Si5Sn3 (Cmm2): setting the density by strain along [100] under uniaxial stress

At which strain along [100] under uniaxial stress does the density of Si5Sn3 (Cmm2) reach 4.005 g/cm³, within 0.004 g/cm³? Calculations with PET-OMat-S in UPET answer this. At settings other than -2, -1, 0, +1 and +2 %, no runs can be done.

At 0 %, the first run gives 4.016 g/cm³.

It is known that stretching a crystal usually lowers its density. With the current value too high, that points to +1 %, and the run there gives 3.997 g/cm³.

Neither 0 % nor +1 % hits the target of 4.005 g/cm³ within the tolerance, although the two neighbouring settings bracket it. With 3.997 g/cm³, +1 % comes closest. On a straight line between their results, the target falls at about +0.6 %.